The question now is at which share of Ru replaced by Co the mean nearest-neighbour distance of AlRu (CsCl type) reaches 2.44 Å, to within 0.01 Å. I answer it with PBEsol calculations in VASP 6.6.1. My calculations are limited to the following settings: 0, 25, 50, 75 and 100 %.

At 25 % I obtain 2.55 Å. So far the result is too high, but one point alone does not show the direction. At 0 % I obtain 2.58 Å. Wrong direction, then. At 50 %, on the other side, the result is 2.52 Å. The value moved towards the target without reaching it, so I go further, to 75 %. It gives 2.48 Å. From a straight line through the two latest points I estimate about 100 %. So I run at 100 %, the nearest setting available, and find 2.44 Å. This is close enough to the target of 2.44 Å, and the search ends after five runs.